### Ca2Ge (antifluorite) and the biaxial strain in the (001) plane needed for a target volume per atom

At which biaxial strain in the (001) plane does the volume per atom of Ca2Ge (antifluorite) reach 32.8 Å³, within 0.1 Å³? Calculations with PET-OMat-S in UPET answer this. We can compute the crystal only at 0, +1.5, +3 and +4.5 %.

At 0 %, the calculation returns 31.2 Å³. So far the result is too low, and physics points the way: stretching a crystal usually gives it more volume. The search therefore tries +1.5 % and obtains 32.0 Å³.

A linear estimate from the last two results points to about +3.0 %. We run the closest setting, +3 %, and get 32.8 Å³. That is within the tolerance, so the search stops here.